The aim is to find a crystal among 12 crystals that contain oxygen whose band gap is 3.204 eV, accurate to 0.070 eV. Candidates are run one at a time with MS2 in VASP 6.6.1.

Earlier calculations give the following formation energies for the candidates.

| candidate | structure | formation energy (eV/atom) |
|---|---|---|
| CaGeSn2O6 | P4/mmm | -1.75 |
| MgZrO3 | P4mm | -2.95 |
| P2SeO2 | I4/mmm | -0.21 |
| TiSnO3 | Amm2 | -2.42 |
| Sr2TiPbO6 | Amm2 | -2.54 |
| Cs2Y2S3O | Pm | -2.16 |
| Sr2HfPbO6 | C2/m | -2.73 |
| KNbO3 | P4mm | -2.55 |
| K3NaW2O6 | P-3 | -1.77 |
| ZrHfTi2O8 | P422 | -3.41 |
| GeSnO4 | I-4m2 | -1.75 |
| ZrTi3O8 | P-42m | -3.23 |

The choice is guided by earlier results for crystals that contain oxygen, in which candidates with a higher formation energy mostly have a smaller band gap. A first calculation, for MgZrO3, yields a band gap of 2.469 eV. The result is too low. Choosing a lower formation energy, we take ZrHfTi2O8, whose formation energy is -3.41 eV/atom, and get 3.250 eV. This crystal is the one sought, which ends the search after two runs.